At what biaxial strain in the (0001) plane does the density of Cd2SeS (R3m) reach 5.10 g/cm³, to within 0.01 g/cm³? We answer this with calculations using PBEsol in VASP. The setting cannot be varied freely here, because results can be obtained at 0, +1, +2 and +3 % and at no other values.

We begin at 0 % and obtain 5.27 g/cm³. At this stage the value is too high. It is known that stretching a crystal usually lowers its density, and so the setting +1 % should bring the value closer to the target. The run gives 5.21 g/cm³.

If the last two results are joined by a straight line, the target falls at about +2.8 %. We calculate at +3 %, the available setting nearest to it, and get 5.10 g/cm³. This falls within the tolerance, and with it the search ends after three runs in all.